What we want is the pressure at which BSbN2 (Pmmn) has a volume per atom of 11.41 Å³, give or take 0.03 Å³. To find it, we run rev-vdW-DF2 calculations in VASP. Here the choice is fixed in advance: a run is possible at 0, 1.5, 3 and 4.5 GPa and at no other setting.

First we try 0 GPa, which gives 11.66 Å³.

We are too high at this point. The physics helps here: pressure lowers the volume per atom. So we move to 3 GPa, and that gives 11.24 Å³.

Drawing a straight line through these two points, the target falls at roughly 1.8 GPa. We go to 1.5 GPa, the closest setting we can use, and get 11.43 Å³.

Here the result is inside the tolerance, and the search is done after three runs.